We now seek, among 12 crystals of space group P4/mmm that contain nitrogen, a crystal with a Fermi velocity of 8.47 ×10⁵ m/s, allowing 0.10 ×10⁵ m/s. The Fermi velocity is obtained with WC in FLEUR MaX-R8.1 for one candidate after another. The structures used here are not relaxed with the present method but had been relaxed earlier with PBEsol.

What we know in advance is the mean atomic mass of each candidate, shown in the table below.

| candidate | mean atomic mass (u) |
|---|---|
| ZrHfCN | 73.9 |
| ZrTiCN | 41.3 |
| TiMoCN | 42.5 |
| ZrNbCN | 52.5 |
| TiSiCN | 25.5 |
| HfNbN2 | 74.9 |
| HfTiCN | 63.1 |
| ZrVN2 | 42.5 |
| TiTaCN | 63.7 |
| ZrTaCN | 74.5 |
| TiMoN2 | 43.0 |
| NbVN2 | 43.0 |

For crystals of space group P4/mmm that contain nitrogen, previous results indicate that the mean atomic mass and the Fermi velocity tend to rise together, those with a higher mean atomic mass mostly having a higher Fermi velocity. We use this to pick candidates.

Starting with ZrTiCN, we find a Fermi velocity of 6.67 ×10⁵ m/s. The result lies below the target. We therefore turn to a crystal with a higher mean atomic mass, namely HfTiCN (63.1 u), and obtain 6.86 ×10⁵ m/s. The value falls short, so we pick ZrTaCN, whose mean atomic mass is higher at 74.5 u. It yields 8.86 ×10⁵ m/s. A linear estimate from the last two results places the target near a mean atomic mass of 72.3 u. The closest candidate left is ZrHfCN, with 73.9 u. It yields 8.49 ×10⁵ m/s. The result meets the target of 8.47 ×10⁵ m/s within the tolerance, and this crystal is the one sought.